Search for the strain along [111] under uniaxial stress that gives LuGa3 (Cu3Au type) a target density

The search concerns LuGa3 (Cu3Au type): which strain along [111] under uniaxial stress gives a density of 8.26 g/cm³, within 0.01 g/cm³? It is carried out with PET-OMat-S in UPET. Calculations are possible at 0, +1.5, +3 and +4.5 % and at no other setting.

First, 0 % is tried, giving 8.44 g/cm³. The value so far is too high. Since stretching a crystal usually lowers its density, +1.5 % was run next. It gave 8.38 g/cm³. The last two runs, joined by a straight line, point to about +4.5 %. At +4.5 %, the nearest available, 8.26 g/cm³ is obtained. This result lies within the tolerance, so no further runs are needed. Total: three runs.

The runs are collected in the following table, in the order in which they were carried out.

| strain (%) | density (g/cm³) |
|---|---|
| 0 | 8.44 |
| 1.5 | 8.38 |
| 4.5 | 8.26 |